Candidates: 14 films that contain tin. Target work function 5.846 eV ± 0.050 eV. One calculation per candidate, PBE, GPAW. Earlier calculations give the following mean nearest-neighbour distance for the candidates.

| candidate | crystal structure | film | mean nearest-neighbour distance (Å) |
|---|---|---|---|
| CuSn4(110) | Ccce | 8.5 Å | 2.70 |
| W2Si2GeSn(110) | – | 9 Å, Sn at the surface | 2.61 |
| CuAuSn2(001) | Pnnm | 6.6 Å | 2.71 |
| SnGeSiC(11-20) | R3m | 5.7 Å | 2.07 |
| AuSn4(001) | Ccce | 13.1 Å | 2.84 |
| Si2Ge2SnC(010) | Imm2 | 5.8 Å | 2.25 |
| CoSn(10-10) | P6/mmm | 10.7 Å | 2.57 |
| GaCo2Sn(110) | P4/mmm | 8.6 Å | 2.52 |
| HfSnO4(010) | Cmmm | 3.4 Å | 2.06 |
| MgCu2SnSe4(100) | C2/m | 19.0 Å | 2.56 |
| ZnSnAsP(11-20) | R3m | 6.2 Å | 2.46 |
| LiAuSn(11-20) | P6_3/mmc | 4.7 Å | 2.77 |
| AuPtSn8(010) | C222 | 5.9 Å | 2.80 |
| Ga2SiSn(100) | – | 11 Å, Si at the surface | 2.72 |

Previous results for films that contain tin: larger mean nearest-neighbour distance, mostly smaller work function. Used to order the candidates.

First candidate: CuAuSn2(001). Work function: 4.440 eV. To bring the result up, HfSnO4(010) is calculated next, with a smaller mean nearest-neighbour distance of 2.06 Å. It gives 5.869 eV. This crystal fits. No further candidates checked.